The aim here is to find the strain along [11-20] under uniaxial stress at which the volume per atom of SnPbSe2 (R-3m) reaches 28.93 Å³, within 0.02 Å³. This is done with calculations using PBE in GPAW. It should be kept in mind that runs are possible only at 0, +1.2, +2.4 and +3.6 %.

The search starts at 0 %, where the result is 28.79 Å³. At this stage the value is too low. Since stretching a crystal usually gives it more volume, the search moved to +1.2 %, and the calculation there gave 28.93 Å³. The result is within the tolerance, so the search is complete after two runs.